Among 17 bismuth-doped crystals, the aim was to find one whose substitution energy is 1.414 eV, give or take 0.200 eV. Each candidate was calculated in turn with PBE, using GPAW 26.7.0.

The table below gives the distance to the site's neighbours for each candidate, taken from earlier calculations.

```
candidate  crystal structure                                                             defect  mean distance to neighbours (Å)
SiGe2Sn                 P3m1                                         Bi-doped, cell of 32 atoms                            2.741
MgCu4Sn                F-43m                                         Bi-doped, cell of 24 atoms                            3.033
SiGe5N8                  I-4                                         Bi-doped, cell of 28 atoms                            2.167
GaAs             zinc blende                                         Bi-doped, cell of 32 atoms                            2.691
Ga3AlAs4                Amm2                                         Bi-doped, cell of 32 atoms                            2.680
Si5SnC6                   Cm                                         Bi-doped, cell of 48 atoms                            2.195
Si2GeSn                 P3m1                                         Bi-doped, cell of 32 atoms                            2.764
CaMgF4                P4/mmm                                         Bi-doped, cell of 24 atoms                            2.492
ZnSe                   I-4m2  Bi-doped, −1% biaxial strain in the (001) plane, cell of 32 atoms                            2.640
Si4Ge3Sn                 R3m                                         Bi-doped, cell of 32 atoms                            2.700
NaYS2                   R-3m                                         Bi-doped, cell of 28 atoms                            2.825
PbSe               rock salt                                         Bi-doped, cell of 32 atoms                            3.033
GeSn                    P3m1                                         Bi-doped, cell of 24 atoms                            2.849
Si5Ge                  P-3m1                                         Bi-doped, cell of 36 atoms                            2.660
Si4Ge                     Cm                                         Bi-doped, cell of 30 atoms                            2.677
Ni2SiO4               spinel                                         Bi-doped, cell of 28 atoms                            2.315
ZrSiC2                P6_3mc                                         Bi-doped, cell of 32 atoms                            2.264
```

Within bismuth-doped crystals, earlier results point to a lower substitution energy for those with a larger distance to the site's neighbours in most cases, so I used that as a guide.

Bi-doped GeSn was calculated first and gave a substitution energy of 0.249 eV. Too low, so I moved to a crystal with a smaller distance to the site's neighbours, namely Bi-doped GaAs (2.691 Å), which gave 1.018 eV. Drawing a straight line through the two latest results gives about 2.610 Å for the distance to the site's neighbours. Bi-doped ZnSe, at 2.640 Å, is the nearest of the remaining crystals, and its result was 2.992 eV. That is too high, so the next candidate had a larger distance to the site's neighbours: Bi-doped Ga3AlAs4, at 2.680 Å. It gave 1.078 eV. Since the result is below the target, I picked Bi-doped Si5Ge, whose distance to the site's neighbours is smaller, at 2.660 Å. It came out at 1.710 eV. Too high, so I moved to a crystal with a larger distance to the site's neighbours, namely Bi-doped Si4Ge (2.677 Å), which gave 1.493 eV. This crystal fits the target, so no further candidates needed checking.